The objective was an ionisation energy of 7.006 eV, within 0.100 eV, from one of 11 films that contain magnesium. Candidates were calculated one after another in VASP with LDA.

Previously calculated band gaps of the candidates are listed below.

| candidate | crystal structure | film | band gap (eV) |
|---|---|---|---|
| MgSn2Br6(10-10) | P-31m | 12.2 Å | 2.0 |
| MgZn4S5(11-20) | R3m | 3.8 Å | 2.7 |
| MgZn2TeS2(010) | – | 12 Å, Te at the surface | 1.1 |
| MgSnTeS(11-20) | R3m | 18.3 Å | 0.4 |
| MgTe(10-10) | NiAs type | 11.0 Å | 1.4 |
| MgHgS2(11-20) | R3m | 6.1 Å | 1.8 |
| MgF2(001) | rutile | 6.0 Å | 6.2 |
| MgO(110) | zinc blende | 8.0 Å | 2.8 |
| MgZn3O4(11-20) | P3m1 | 8.0 Å | 1.7 |
| Mg2Ge(110) | antifluorite | 13.5 Å | 0.4 |
| MgZn2CdO4(11-20) | P3m1 | 4.9 Å | 1.6 |

Earlier results for films that contain magnesium showed that those with a larger band gap mostly had a higher ionisation energy. This trend was used to choose the next candidate. The search started with Mg2Ge(110), which gave 4.024 eV. To bring the value up, a larger band gap was needed. MgO(110), at 2.8 eV, was calculated and returned 5.746 eV. The value was below the target. MgF2(001) followed, with a larger band gap of 6.2 eV, and yielded 8.521 eV. Result: no crystal found. The rule used for the search, together with the results obtained, indicated a band gap between 2.8 eV and 6.2 eV. None of the candidates not yet tried lay within those limits. The closest was MgO(110), at 5.746 eV. In total, three runs were made.